## Searching crystals that contain calcium for a target Young's modulus

This memo tracks a search through 11 crystals that contain calcium for a Young's modulus of 214 GPa, within 5 GPa. Each candidate is run separately with SevenNet-0 in SevenNet 0.13.0.

The formation energy for each candidate is already known from earlier calculations:

| candidate | structure | formation energy (eV/atom) |
|---|---|---|
| Sr2Ca2As2O | Imm2 | -1.665 |
| BaCaNb2O6 | P4/mmm | -2.739 |
| Ca3Ta4SnO14 | R-3m | -2.877 |
| CaYPS | P4/mmm | -1.814 |
| BaCaSn2O6 | Amm2 | -2.191 |
| Ca2Hg3Sn | R-3m | -0.398 |
| Ca3SeO2 | P-3m1 | -2.477 |
| Ca2SO | P4/mmm | -2.316 |
| CaCdSn2O6 | R3 | -1.898 |
| Ca2SnPbO6 | P4/mmm | -1.790 |
| SrCaCo8Sn4 | I422 | -0.121 |

Within crystals that contain calcium, the Young's modulus is mostly lower when the formation energy is higher, based on earlier results. We lean on that here.

1. Our first run is on Ca3SeO2, which gives 95 GPa.
2. The result is below target, so a lower formation energy is called for. Ca3Ta4SnO14 has -2.877 eV/atom and comes out at 216 GPa.

So this is the one, and the search ends here.